At which biaxial strain in its plane does the maximum atomic spin moment of CrSbS3 (single layer) reach 2.39 μB, within 0.01 μB? This is answered with LDA calculations in Quantum ESPRESSO 7.5. The crystal structures were relaxed beforehand with PBEsol. The available settings are limited to -2.4, -1.2, 0, +1.2 and +2.4 %.

The search begins at 0 %, with a result of 2.41 μB.

Since the value is too high and a single run gives no direction, the next run is at +1.2 %. Result: 2.44 μB.

From a straight line through the two latest results, the target is expected near −0.8 %. At −1.2 %, the nearest setting available, the result is 2.39 μB.

The target is 2.39 μB, and this result is within tolerance. The search ends after three runs.